This search covers 10 crystals that contain tellurium and looks for a maximum zone-centre phonon frequency without LO shift of 313.12 cm⁻¹ within 5.00 cm⁻¹, using MACE-MPA-0+D3(BJ) as implemented in MACE 0.3.16 for one candidate after another. Below is the mean atomic mass of each candidate, known before the search starts.

| candidate | structure | mean atomic mass (u) |
|---|---|---|
| Ga5InTe5Se | Cm | 98 |
| WMoTe4 | Cm | 132 |
| Bi2Sb2Te3S3 | Cm | 114 |
| Sb3AsTe5S | R3m | 111 |
| Bi2Sb2Te5S | C2/m | 133 |
| Tl8TeSe4S3 | P3m1 | 136 |
| Bi3SbTe4Se2 | Pm | 142 |
| Mg2Zn4Te3Se3 | P3m1 | 77 |
| MoTeSe | P6_3mc | 101 |
| GaInTe2 | P-6m2 | 110 |

To pick candidates we lean on earlier results for crystals that contain tellurium: those with a higher mean atomic mass mostly have a lower maximum zone-centre phonon frequency without LO shift.

We start with Bi2Sb2Te3S3, which gives 230.83 cm⁻¹. Below target, so we go to Mg2Zn4Te3Se3, whose mean atomic mass is lower at 77 u. Result: 314.93 cm⁻¹. That is close enough to 313.12 cm⁻¹, and this crystal is the one we were after.